Among 12 point defects in crystals that contain lanthanum, find one with a gap between filled and empty levels of 0.878 eV (tolerance 0.030 eV). Calculations: PBE in VASP 6.6.1, one candidate per run. Here are the candidates with their distance to the site's neighbours, taken from earlier calculations:

| candidate | crystal structure | defect | mean distance to neighbours (Å) |
|---|---|---|---|
| La2AlGaO6 | R-3 | Pb-doped, cell of 40 atoms | 2.2627 |
| LaLuO3 | P3m1 | Hf-doped, cell of 30 atoms | 2.0347 |
| LaYTa2O8 | P2 | 6.25% Cl | 2.4224 |
| La5YO9 | P3m1 | 20% Zr | 2.3525 |
| LaYNb2O8 | C2 | N-doped, cell of 24 atoms | 1.9724 |
| CaLa2RuO6 | R-3 | Fe-doped, cell of 40 atoms | 1.9441 |
| LaYO3 | Cm | 5.56% N | 2.3604 |
| LaScSi2O7 | C2 | 14.3% N | 1.7227 |
| LaGdSO2 | P3m1 | 16.7% F | 2.5123 |
| CsLaZnTe3 | Cmcm | 25% Al | 2.7031 |
| LaTaSi2O8 | I-4m2 | Ge-doped, cell of 36 atoms | 1.7805 |
| KLaTi2O6 | Amm2 | F-doped, cell of 30 atoms | 2.0828 |

Going by past results for point defects in crystals that contain lanthanum, those with a larger distance to the site's neighbours mostly show a smaller gap between filled and empty levels, and the candidate is chosen accordingly.

I started with CsLaZnTe3 with 25% Al. Its gap between filled and empty levels comes out as 0.000 eV.

As the value fell short of the target, La5YO9 with 20% Zr, whose distance to the site's neighbours is smaller at 2.3525 Å, was calculated next and gave 0.000 eV.

Too low. A smaller distance to the site's neighbours should help, so the next candidate is Hf-doped LaLuO3, with a distance to the site's neighbours of 2.0347 Å. It gives 0.458 eV.

Linear estimate: the target sits at a distance to the site's neighbours near 1.7433 Å. Of the remaining candidates, LaScSi2O7 with 14.3% N (1.7227 Å) is closest, giving 0.871 eV.

That is the one, so no further candidates need to be checked.